The question is at what pressure the lattice parameter c of Sr2InCu3O7 (Pmmm) equals 11.25 Å, give or take 0.01 Å. Each run is a PET-MAD-S 1.6 calculation in UPET 0.3.1. Keep in mind that runs are restricted to 0, 2, 4 and 8 GPa.

The search begins at 0 GPa, with a result of 11.33 Å.
So far the result is too high. We know that pressure usually shortens the lattice parameters. That points to 4 GPa, which gives 11.17 Å.
The linear estimate from the last two runs is about 2.0 GPa. The closest available setting is 2 GPa, and it gives 11.25 Å.
This meets the target, and we stop.